# Finding the pressure that gives MgCd4O5 (Cm) a chosen density

This part searches for a value of the pressure that brings the density of MgCd4O5 (Cm) to 6.36 g/cm³. Results within 0.03 g/cm³ count as a match. The method is PBEsol, and the program is the unnamed code. The set of possible settings is 0, 2.5, 5 and 10 GPa, and no others can be run.

The first run, at 0 GPa, gives 6.07 g/cm³.
So far the result is too low. Since pressure raises the density, the next setting should be 2.5 GPa. The run with 2.5 GPa gives 6.21 g/cm³.
A linear estimate from the last two runs puts the target near 5.2 GPa. The closest setting I can use is 5 GPa. The result there is 6.34 g/cm³.
The result matches 6.36 g/cm³ within the tolerance. So the search stops after three runs.